At which share of Pt replaced by Pd does the density of Pt (fcc) come to 19.826 g/cm³, within 0.400 g/cm³? This was determined from MACE-MPA-0 calculations in MACE. The available settings are limited to 0, 25, 50, 75 and 100 %.

The initial run was done at 75 % and yields 13.845 g/cm³. The value is below the target. Since a single run does not show which way to go, a second one was made at 25 %, giving 18.480 g/cm³. The linear estimate based on the last two points is about 10 %. Since 0 % is the nearest setting that can be used, it was run next and yields 20.607 g/cm³. No available setting reaches the target of 19.826 g/cm³ within tolerance. It is bracketed by the neighbouring settings 0 % and 25 %, of which 0 % is closer, with 20.607 g/cm³. From a straight line between the two results, the target would be met at about 9 %.